Goal for Sr2ZrO4 (I4/mmm): find the biaxial strain in the (001) plane that gives a volume per atom of 15.89 Å³, to within 0.03 Å³. Runs are done in GPAW 26.7.0 at the PBE level. Runs can be done only at 0, +0.8, +1.6 and +2.4 %.

At 0 % the result is 15.72 Å³. Stretching a crystal usually gives it more volume. With the value too low, that points to +0.8 % as the next setting. Result: 15.89 Å³. Target reached, and the search ends after two runs.